The aim is to find, among 8 crystals of three elements, a crystal whose effective hole mass is 0.353 mₑ, to within 0.050 mₑ. Candidates are calculated one after the other using PW91 in GPAW. The crystal structures were relaxed with PBEsol before these calculations.

For each candidate, the band gap is known from earlier calculations:

| candidate | structure | band gap (eV) |
|---|---|---|
| ZnCd2Te3 | Imm2 | 0.828 |
| GaInO3 | R3c | 1.811 |
| Y5GaN6 | P-6m2 | 1.010 |
| ZnHgS2 | P3m1 | 0.448 |
| MgSn3O4 | Pm | 0.964 |
| HfZnO3 | R3c | 3.652 |
| Zn4SeS3 | P-43m | 1.886 |
| Li2CuI3 | P-3m1 | 1.526 |

As a guide, earlier results show that crystals of three elements with a larger band gap mostly have a larger effective hole mass.

The first crystal calculated is GaInO3. Its effective hole mass is 1.528 mₑ.

To bring the value down, a crystal with a smaller band gap is needed. ZnHgS2, with a band gap of 0.448 eV, gives 0.195 mₑ.

Drawing a straight line through the two latest results, the target should lie near a band gap of 0.610 eV. The closest remaining candidate is ZnCd2Te3 (0.828 eV), which yields 0.174 mₑ.

Against the rule of thumb, ZnCd2Te3 ends up further from the target. Clearly the band gap is not the only thing that matters here, so the search continues. Since the result is below the target, a crystal with a larger band gap comes next. Y5GaN6, at 1.010 eV, gives 0.318 mₑ.

So this is the crystal in question, and the search stops after four runs.